### Searching crystals that contain cadmium for a wanted effective electron mass

Task: which of 13 crystals that contain cadmium has an effective electron mass of 0.24 mₑ, within 0.01 mₑ? We calculate the effective electron mass with LDA in SIESTA, one candidate at a time. Earlier calculations give the band gap of each candidate. The table lists them.

| candidate | band gap (eV) |
|---|---|
| MgCdF4 (P4/mmm) | 3.83 |
| Cd4TeS3 (Cm) | 0.42 |
| MgZn2CdSe4 (P3m1) | 1.06 |
| ZnAl2Ga2CdO8 (Imm2) | 2.72 |
| CdGe2SnO7 (C2) | 1.75 |
| Cd5Te4Se (I-4) | 0.63 |
| MgZn3Cd3Se7 (R3m) | 0.88 |
| Li4Cd2SiGeO8 (Pm) | 2.67 |
| CdPbTe2 (P3m1) | 0.61 |
| ZnCd3Te3Se (R3m) | 0.42 |
| Mg2ZnCdS4 (Pm) | 2.37 |
| SrCdAsF (P4/nmm) | 1.04 |
| SrCdSbF (P4/nmm) | 0.83 |

For crystals that contain cadmium, earlier results show that a larger band gap mostly goes with a larger effective electron mass. We use this to pick the next candidate.

For MgZn2CdSe4, the first candidate, the effective electron mass is 0.10 mₑ.

Too low. We move to a larger band gap and choose Li4Cd2SiGeO8, whose band gap is 2.67 eV. The result is 0.37 mₑ.

We draw a straight line through the last two results. It points to a band gap of about 1.89 eV. The closest remaining crystal is CdGe2SnO7 (1.75 eV). Its result is 0.24 mₑ.

So this crystal is the one we wanted. We stop.